The question addressed is at which biaxial strain in its plane the mean nearest-neighbour distance of WSeS (single layer) comes to 2.4580 Å, within 0.0010 Å. It is answered with PET-MAD-S 1.6 calculations in UPET. Runs are restricted to -1.6, -0.8, 0, +0.8 and +1.6 %.

The first run, at 0 %, gives 2.4545 Å. The value obtained so far is too low. Since stretching a crystal usually moves its atoms apart, +0.8 % was run next, and 2.4610 Å was obtained. The search ends without a setting being found. The results for 0 % and +0.8 %, which are neighbours among the available settings, enclose 2.4580 Å, yet both lie outside the tolerance. +0.8 % comes closest, at 2.4610 Å. By linear interpolation, 2.4580 Å would be reached at about +0.43 %.